At what pressure does Li4MgGeO4 (C2/m) reach a density of 3.570 g/cm³, within 0.010 g/cm³? To find out, I run calculations with PBEsol in SIESTA 5.4.2. The setup allows runs at 0, 2.5, 5 and 7.5 GPa, with no settings in between or beyond these.

Starting at 0 GPa, the calculation gives 3.301 g/cm³. The value so far is too low. Since pressure raises the density, the next run moves to 2.5 GPa, which gives 3.400 g/cm³. From the last two runs, a linear estimate gives 6.8 GPa. The closest setting available is 7.5 GPa, and it gives 3.576 g/cm³. This lies within the tolerance of the target, so the search ends here.